**Finding the right share of Br replaced by Cl for a chosen formation energy in Na3LiBr4 (P-43m)**

At which share of Br replaced by Cl does the formation energy of Na3LiBr4 (P-43m) reach -1.6827 eV/atom, within 0.0090 eV/atom? Calculations with PBE in VASP can answer this. Runs were possible at a fixed set of settings only. These were 0, 25, 50, 75 and 100 %.

We start at 100 %. The result is -1.7825 eV/atom. The search began at an extreme setting. The result came out too low. Only settings on one side can raise it, so 75 % is next. The new value is -1.7334 eV/atom. A straight line through the last two runs hits the target at about 49 %. The nearest available setting is 50 %. It gives -1.6864 eV/atom. The target is reached, and the search ends after three runs.